We look for the biaxial strain in the (001) plane that gives AgIrRu2 (Pmm2) a volume per atom of 14.401 Å³, within 0.010 Å³, using PET-OMAD-S calculations in UPET. The available runs cover -1, -0.5, 0, +0.5 and +1 % and nothing in between.

The search opens at -1 %, where the result is 14.107 Å³. So far the result is too low, and stretching a crystal usually gives it more volume. That points the search toward -0.5 %, where the value becomes 14.178 Å³. A linear estimate based on the last two runs lands at about +1.07 %, so the next run uses +1 %, the nearest available setting. It gives 14.395 Å³. The value meets the target of 14.401 Å³ within the tolerance. The search is complete after three runs.